To find the biaxial strain in the (0001) plane at which the density of YCo3 (R-3m) comes to 7.836 g/cm³ (within 0.010 g/cm³), I ran PET-OMat-S calculations in UPET 0.3.1. The available runs are at -2.4, -1.6, -0.8 and 0 %, and computing at any other setting was not possible.

I began at 0 % and got 7.688 g/cm³. So far the result is too low, and stretching a crystal usually lowers its density. That points to -0.8 %, and running it gave 7.756 g/cm³.

The last two results, joined by a straight line, hit the target at roughly -1.74 %. So next is -1.6 %, giving 7.829 g/cm³. This one is within tolerance: 7.829 g/cm³ at -1.6 %. That makes three runs in all.